It is to be determined at which biaxial strain in the (001) plane an in-plane stress of 9.029 GPa ± 1.000 GPa is obtained for NbO (Pm-3m). MACE-MPA-0 calculations are run in MACE 0.3.16 for this. No settings other than -2, -1, +1 and +2 % are accessible for the runs.

The first run is made at -1 %, and -5.442 GPa is obtained.

Because more stretching needs more tensile stress, a value that is too low indicates on which side the next setting should lie. The setting +2 % was taken and yielded 8.959 GPa. The target of 9.029 GPa is reached within the tolerance. No further settings were tried.